At which number of layers does the band gap of MoS2 (R3m) reach 1.08 eV, within 0.05 eV? To answer this, we ran r2SCAN calculations in VASP. The crystal structures were relaxed with PBE+D3(BJ) before these calculations. The available runs cover 1, 2, 3 and 5 layers, and nothing in between or beyond.

At 1 layer, the first result is 1.90 eV. An extreme setting was tried first. The value there is too high. Only one direction is left open. Setting 2 layers is run next. It yields 1.30 eV.

Since the last step helped but not enough, we push on to 3 layers, which gives 1.11 eV. It is within the tolerance, so the search is done after three runs.